We look for the pressure at which Si3N4 (I-43d) has a volume per atom of 9.21 Å³, within 0.02 Å³. All runs use PBEsol in VASP. At present, runs can be done only at 0, 3, 6 and 12 GPa.

The first result, at 3 GPa, is 9.51 Å³. The value so far is too high. Since pressure lowers the volume per atom, the next run used 6 GPa, which gave 9.40 Å³. A straight line through the last two runs reaches the target at about 11.2 GPa. The nearest available setting, 12 GPa, gives 9.21 Å³. This is close enough to the target, and the search ends after three runs.